Share of In replaced by Al needed for the target band gap of GaInP2 (Cm)

Using PBEsol in the unnamed code, we search for the share of In replaced by Al at which the band gap of GaInP2 (Cm) equals 0.61 eV within 0.01 eV. Only the settings 0, 33.3, 66.7 and 100 % are available for runs.

The first result, at 66.7 %, is 0.52 eV.

This falls short of the target. To learn the direction, we run at 33.3 % and get 0.51 eV.

Wrong direction. We switch to the other side, 100 %, and get 0.61 eV.

The result meets the target of 0.61 eV within tolerance, and the search is complete.